# Which of the bismuth-doped crystals that contain oxygen has the wanted change in volume per atom

The question was which of 15 bismuth-doped crystals that contain oxygen reaches a change in volume per atom of 1.69 % within 0.20 %, and we answered it by calculating one candidate at a time with MACE-MPA-0+D3(BJ) in MACE. Earlier calculations give the distance to the site's neighbours of each candidate, listed below.

```
candidate  crystal structure                                                               defect  mean distance to neighbours (Å)
Ta2VO6              P4_2/mnm                                           Bi-doped, cell of 36 atoms                            2.295
TiO2                    Pbcn                                           Bi-doped, cell of 24 atoms                            2.214
HfCdB2O6                 R-3                                           Bi-doped, cell of 40 atoms                            2.378
BaZrO3      cubic perovskite                                           Bi-doped, cell of 40 atoms                            2.224
HgO                     Pnma                                           Bi-doped, cell of 32 atoms                            2.276
HfSnO4                  Cmmm  Bi-doped, +1.6% biaxial strain in the (100) plane, cell of 24 atoms                            2.239
Cd2SeSO8                  Pm                                           Bi-doped, cell of 24 atoms                            2.369
Ba2SnO4               I4/mmm                                           Bi-doped, cell of 35 atoms                            2.182
SiO2                P4_2/mnm                                           Bi-doped, cell of 24 atoms                            2.078
Li2TiGeO5             P4/nmm                                           Bi-doped, cell of 36 atoms                            2.217
Te6Br2O11               Cmcm                                           Bi-doped, cell of 38 atoms                            2.223
Sr2HfTiO6               I4/m                                           Bi-doped, cell of 40 atoms                            2.208
CdH2O2                 P-3m1                                           Bi-doped, cell of 45 atoms                            2.393
ZrTiPb2O6               P4mm                                           Bi-doped, cell of 40 atoms                            2.295
BaZr2SnO6               Pmm2                                           Bi-doped, cell of 40 atoms                            2.302
```

Among bismuth-doped crystals that contain oxygen, a larger distance to the site's neighbours has mostly gone with a smaller change in volume per atom in earlier results, and this guides which candidate to try.

1. The search began with Bi-doped HfCdB2O6, with a result of 1.26 %.
2. This is too low, so we turned to a crystal with a smaller distance to the site's neighbours: Bi-doped Cd2SeSO8, whose distance to the site's neighbours is 2.369 Å, gives 1.72 %.

That is close enough to the target, 1.69 %, and the search ends with this crystal after two runs.